### Finding the pressure that gives a target mean nearest-neighbour distance for CdZnS2 (P-4m2)

Question: at what pressure does the mean nearest-neighbour distance of CdZnS2 (P-4m2) reach 2.377 Å, within 0.001 Å? I answered this with PBEsol calculations in VASP 6.6.1. The setting can only take the values 0, 0.5, 1 and 2 GPa.

I began at 0 GPa and got 2.382 Å. The value so far is too high. Since pressure usually brings the atoms closer together, the next setting to try is 1 GPa, which gives 2.371 Å. A straight line through the last two runs hits the target at about 0.45 GPa. The nearest available setting is 0.5 GPa, which gives 2.377 Å. This meets the target within the tolerance. Total: three runs.